### Search over strain along [010] under uniaxial stress for a chosen uniaxial stress of WP2 (C2/m)

The question here is which strain along [010] under uniaxial stress brings the uniaxial stress of WP2 (C2/m) to 4.0 GPa, within 0.9 GPa. I ran PBEsol in VASP 6.6.1 to find it. The available runs cover -3, -1.5, +1.5 and +3 % and nothing in between.

The first run, at -1.5 %, gives -4.5 GPa. At this point the value was too low, and it is known that more stretching needs more tensile stress. Following that, I tried +1.5 %, which gave 4.2 GPa. This result meets the target within the tolerance, and two runs were enough. Between the runs, the interpolated setting for exactly 4.0 GPa is about +1.43 %.